The question was which of 12 crystals of space group R3m that contain sulfur has a minimum direct gap of 1.44 eV, to within 0.06 eV. I calculated the minimum direct gap for one candidate at a time with LDA in CP2K. For the geometries, I used structures that had been relaxed with PBEsol beforehand.

The mean atomic mass of every candidate is already known and is listed below.

| candidate | mean atomic mass (u) |
|---|---|
| MgCdSeS | 61.94 |
| MgZn3HgS5 | 58.13 |
| Pb5TeSeS3 | 133.88 |
| Zn4CdS5 | 53.42 |
| Zn3Hg2SeS4 | 80.45 |
| Zn3Hg2S5 | 75.76 |
| Zn3Cd2Se2S3 | 67.51 |
| Zn5SeS4 | 53.41 |
| ZnS | 48.72 |
| Mg2Zn3SeS4 | 45.20 |
| Al2CS | 24.51 |
| CuSbS2 | 62.36 |

For crystals of space group R3m that contain sulfur, previous results suggest that where the mean atomic mass is higher, the minimum direct gap is mostly smaller. I let that guide the search.

For CuSbS2, the first candidate, the minimum direct gap came out as 1.03 eV. With the result too low, I turned to Mg2Zn3SeS4, which has a lower mean atomic mass (45.20 u), and obtained 1.51 eV. Fitting a straight line to the last two results gives a mean atomic mass of 47.70 u or so for the target. Among the rest, ZnS is closest at 48.72 u, and its value came to 1.96 eV. With ZnS the search went backwards, despite the rule of thumb, so the mean atomic mass evidently isn't everything. With the result too high, I turned to MgCdSeS, which has a higher mean atomic mass (61.94 u), and obtained 1.09 eV. Drawing a straight line through the two latest results gives about 56.62 u for the mean atomic mass. MgZn3HgS5, at 58.13 u, is the nearest of the remaining crystals, and its result was 0.78 eV. MgZn3HgS5 went the wrong way, contrary to the rule of thumb, which shows that the mean atomic mass is not the whole story. Since the result is below the target, I picked Zn5SeS4, whose mean atomic mass is lower, at 53.41 u. It came out at 1.42 eV. This crystal fits the target, so no further candidates needed checking.